### Screening crystals that contain sulfur for volume per atom

The search looks among 12 crystals that contain sulfur for one with a volume per atom of 19.6 Å³, within 0.4 Å³. Candidates are calculated one by one with r2SCAN in the unnamed plane-wave code. The table lists the known mean atomic mass of every candidate.

<table>
<tr><th>candidate</th><th>structure</th><th>mean atomic mass (u)</th></tr>
<tr><td>Al2W2SO7</td><td>Imm2</td><td>47.1</td></tr>
<tr><td>TiCuS2</td><td>P-3m1</td><td>43.9</td></tr>
<tr><td>Pb2SeS3</td><td>Fmm2</td><td>98.3</td></tr>
<tr><td>Mg2ZnCdS4</td><td>P3m1</td><td>44.3</td></tr>
<tr><td>BaNbS3</td><td>P6_3/mmc</td><td>65.3</td></tr>
<tr><td>BaHfS3</td><td>cubic perovskite</td><td>82.4</td></tr>
<tr><td>CdPb5S6</td><td>C2/m</td><td>111.7</td></tr>
<tr><td>GeS</td><td>WC type</td><td>52.3</td></tr>
<tr><td>CuSiAsS</td><td>R3m</td><td>49.7</td></tr>
<tr><td>ZnAu2SiS4</td><td>I-42m</td><td>77.0</td></tr>
<tr><td>Zn2SeS</td><td>Cm</td><td>60.4</td></tr>
<tr><td>Ga2Cu2TeS3</td><td>C2</td><td>61.3</td></tr>
</table>

Earlier results for crystals that contain sulfur show that those with a higher mean atomic mass mostly have a larger volume per atom. This trend guided the choice of candidates. The first candidate is BaNbS3, with a volume per atom of 23.7 Å³. Too high, so the search moves to a lower mean atomic mass. TiCuS2, with 43.9 u, gives 15.2 Å³. The last two results, joined by a straight line, point to a mean atomic mass of about 55.0 u. GeS, at 52.3 u, is the closest left and gives 19.8 Å³. This is the crystal that was looked for, and the search ends.